To find a crystal among 10 crystals of space group I2_12_12_1 with a transverse speed of sound of 1.721 km/s to within 0.080 km/s, sequential SevenNet-l3i5 calculations were carried out in SevenNet 0.13.0. For each candidate, the mean nearest-neighbour distance had been obtained in earlier calculations. These values are shown below.

| candidate | mean nearest-neighbour distance (Å) |
|---|---|
| AlGaAsP | 2.40 |
| CdSiSbAs | 2.54 |
| LiInSeS | 2.51 |
| SbNO | 1.96 |
| MgZnSiO4 | 1.75 |
| AsNO | 1.77 |
| SiGeSnN4 | 1.82 |
| V2CoNiSiGe | 2.35 |
| PNO | 1.58 |
| SiTeS | 2.29 |

Earlier results for crystals of space group I2_12_12_1 showed that those with a larger mean nearest-neighbour distance mostly had a lower transverse speed of sound. This trend guided the choice of candidates.

For SiGeSnN4, calculated first, the transverse speed of sound came out as 3.804 km/s. As the result was too high, CdSiSbAs followed, with a larger mean nearest-neighbour distance of 2.54 Å. It gave 1.739 km/s. This crystal was therefore identified as the one sought, and the search ended after two runs.